Worked exercise: searching crystals of space group Pmc2_1 that contain germanium for a given longitudinal speed of sound

Problem: which of 13 crystals of space group Pmc2_1 that contain germanium has a longitudinal speed of sound of 4.770 km/s, within 0.060 km/s? We calculate the longitudinal speed of sound one candidate at a time, with PET-OMat-S in UPET 0.3.1.

For each candidate, the volume per atom is known from earlier work. We list them here.

| candidate | volume per atom (Å³) |
|---|---|
| NiIrGe2 | 14.835 |
| Hf2SiGe | 17.814 |
| V2SiGe | 13.924 |
| SiGeSn2N4 | 13.662 |
| NiIrSiGe | 14.038 |
| ZrPtGe2 | 18.347 |
| Ni2SiGe | 12.889 |
| VMoGe4 | 15.805 |
| ZrCoGe2 | 16.454 |
| ZrPdGe2 | 18.084 |
| Co4GeSn | 12.713 |
| TaVGe4 | 16.410 |
| TiPtGe2 | 17.076 |

Earlier results give us a guide for crystals of space group Pmc2_1 that contain germanium. In them, the volume per atom and the longitudinal speed of sound mostly move in opposite directions. So a larger volume per atom points to a lower longitudinal speed of sound.

Step 1: calculate TaVGe4. The result is 5.287 km/s. That value is too high. A larger volume per atom should help, so we try Hf2SiGe (17.814 Å³). The result is 4.736 km/s. This lies within the tolerance. The search therefore stops at this crystal.